**Screening crystals that contain selenium by effective hole mass**

This search uses HSE06 in the unnamed code to calculate the effective hole mass of 12 crystals that contain selenium, one at a time, until one comes to 0.370 mₑ within 0.010 mₑ.

The table below shows each candidate's band gap, as found in earlier calculations.

| candidate | band gap (eV) |
|---|---|
| Mg3Te2Se (Immm) | 1.136 |
| LiInSeS (I2_12_12_1) | 2.927 |
| BeSe (NiAs type) | 1.057 |
| Cu2HgSiSe3S (Cm) | 1.145 |
| Sc3AgAs2Se2 (P-4m2) | 1.942 |
| Zn3HgSe4 (Cm) | 1.471 |
| GaCu2BSe4 (I-4) | 2.120 |
| ZnCu2GeTeSe3 (P1) | 1.069 |
| MgCd3Se4 (P-43m) | 1.977 |
| Mg3CdSe4 (P-43m) | 2.973 |
| MgSe (zinc blende) | 3.604 |
| Ba5SeS4 (C2/m) | 3.005 |

Earlier results for crystals that contain selenium show that those with a larger band gap mostly have a larger effective hole mass, which helps guide the choice. We start with Sc3AgAs2Se2. Its effective hole mass comes out at 1.022 mₑ. Above target. Next is BeSe, chosen for its smaller band gap (1.057 eV), and it gives 0.373 mₑ. This is the crystal we were looking for, found after two runs.